# Finding the strain along [001] under uniaxial stress at which HfGeO4 (Cmmm) reaches a chosen band gap

The question is at which strain along [001] under uniaxial stress the band gap of HfGeO4 (Cmmm) reaches 3.213 eV, to within 0.006 eV. We answer it by calculation with HSE06@PBE in GPAW. The crystal structures were relaxed beforehand with PBE. It is worth stating the constraint explicitly: the only settings available for runs are -2.4, -1.6, -0.8 and 0 %.

A first run at 0 % yields 3.168 eV.

The first run used a setting at one end of the available range, and its value came out too low. Only settings on one side remain, so the next run uses -0.8 %. It gives 3.209 eV. This is within the tolerance, and the search is complete after two runs.